### Pressure required for a target lattice parameter c in Fe2PdPt (Cmmm)

For Fe2PdPt (Cmmm), the pressure that gives a lattice parameter c of 2.684 Å within 0.002 Å is determined with PBEsol, using CP2K. The available settings are limited to 0, 2, 4, 6 and 8 GPa.

A first run is made at 6 GPa and gives 2.668 Å. Because pressure usually shortens the lattice parameters, and the value so far is too low, the search was moved to 2 GPa. A value of 2.684 Å was found. The result is close enough to 2.684 Å, so the search is ended. In total, two runs were made.